The biaxial strain in the (001) plane at which the maximum atomic spin moment of Fe2Co3Ni2Pt (Pmmm) reaches 2.716 μB within 0.007 μB is sought. It is determined by PBEsol calculations with the unnamed plane-wave code. The settings available for runs are limited to -3, -2, -1 and 0 %.

Starting at 0 %, the result is 2.809 μB.

The opening run at the outermost setting gave too high a value. The search was accordingly continued on the only side left, with -2 %, for which 2.718 μB was obtained. Since the target is reached within the tolerance, the search is complete.